# Picking from crystals of space group Imm2 by band gap

Target band gap: 5.753 eV, within 0.200 eV. Candidates: 9 crystals of space group Imm2. Calculated one by one, r2SCAN, VASP. Candidates and their mean atomic mass, known in advance:

```
candidate,mean atomic mass (u)
Sc3AlInN5,34.7
In2B3As5,63.7
MgZnW2N4,64.2
BiP3Te4Se2,97.0
Si2GeSnO8,31.3
CsRbPdBr5F,82.6
Rb2Al2As2O7,37.4
Zr2Si3O10,28.4
Ta4Si7Ge,82.8
```

We pick using a trend seen before in crystals of space group Imm2. Those with a higher mean atomic mass mostly have a smaller band gap. The trend is not assumed beyond crystals of space group Imm2. First candidate: Ta4Si7Ge. Band gap: 0.000 eV. This is below the target, so a crystal with a lower mean atomic mass is next: Zr2Si3O10, with 28.4 u. It gives 5.841 eV. The crystal we looked for is found. The search ends.